We search for the shear strain between [100] and [001] that brings the Fermi velocity of Al2Rh (P4/mmm) to 7.04 ×10⁵ m/s ± 0.01 ×10⁵ m/s, using PBE in CP2K 2026.2. Only 0, +2.25, +4.5 and +6.75 % can be used as settings for the runs.

The search begins at 0 %, with a result of 7.18 ×10⁵ m/s. Since the first run, at the extreme setting, came out too high, the search can only move in one direction. +4.5 % comes next and gives 7.10 ×10⁵ m/s. A linear estimate from the last two points gives about +7.9 %. The closest setting available, +6.75 %, gives 7.04 ×10⁵ m/s. That matches the target of 7.04 ×10⁵ m/s within the tolerance, and the search stops here.